### Search over biaxial strain in the (110) plane for a target minimum direct gap of Sr3ZrHf2O9 (P4/mmm)

The aim was to find the biaxial strain in the (110) plane at which the minimum direct gap of Sr3ZrHf2O9 (P4/mmm) reached 4.246 eV, within 0.006 eV. This was answered with r2SCAN calculations in VASP 6.6.1. No runs were possible between or beyond the listed settings, which were -2.25, -1.5, -0.75 and 0 %.

The first run, at 0 %, gave 4.377 eV.
With the first run already at the end of the available settings and its result too high, only one side was left to search. The run at -1.5 % followed and gave 4.308 eV.
From the last two runs, a linear estimate pointed to about -2.85 %. At -2.25 %, the nearest setting available, the result was 4.249 eV.
The result fell within the tolerance, and no further runs were needed.